Out of 12 crystals of space group P2/m, which has a shear modulus of 71.7 GPa, within 3.0 GPa? I computed candidates one after another with MACE-MPA-0 in MACE 0.3.16. The mean nearest-neighbour distance of every candidate is already known from previous calculations:

| candidate | mean nearest-neighbour distance (Å) |
|---|---|
| GaInB2N4 | 1.56 |
| Co3CuTe4 | 2.63 |
| Pt3RhO8 | 2.01 |
| HfMoTe2Se2 | 2.67 |
| Ta2W2CN | 2.14 |
| Sn4Te2SeS | 3.03 |
| SrCaAl4Si4 | 2.63 |
| HgSnPb2Te4 | 3.16 |
| ZrSi2GeO8 | 1.84 |
| TiNbNi2Si4 | 2.41 |
| ZrNb3 | 2.84 |
| Y2Sc2AlInSb6 | 2.99 |

Going by past results for crystals of space group P2/m, those with a larger mean nearest-neighbour distance mostly show a lower shear modulus, and the candidate is chosen accordingly.

I started with SrCaAl4Si4. Its shear modulus comes out as 31.3 GPa. Fell short. Next, Pt3RhO8, whose mean nearest-neighbour distance is smaller at 2.01 Å, gives 77.0 GPa. Joining the last two results by a straight line, the target falls at a mean nearest-neighbour distance of about 2.08 Å. Next is Ta2W2CN, at 2.14 Å: 91.9 GPa. The result of Ta2W2CN moved away from the target, so the mean nearest-neighbour distance is only part of the picture. Since the value is too high, the next candidate is TiNbNi2Si4, whose mean nearest-neighbour distance is larger (2.41 Å). Result: 70.6 GPa. That is the one, so no further candidates need to be checked.